The task is to find the biaxial strain in the (0001) plane at which the mean nearest-neighbour distance of Sm (hcp) reaches 3.636 Å, to within 0.001 Å. Calculations with PBEsol in VASP are used to answer it. For this study, calculations are possible at -1.5, -1, -0.5 and 0 % and at no other setting.

We began at 0 %, which gives 3.639 Å. The result stands too high, and stretching a crystal usually moves its atoms apart. On that basis −0.5 % is chosen next and gives 3.636 Å. This is within tolerance of the target, so the search ends after two runs.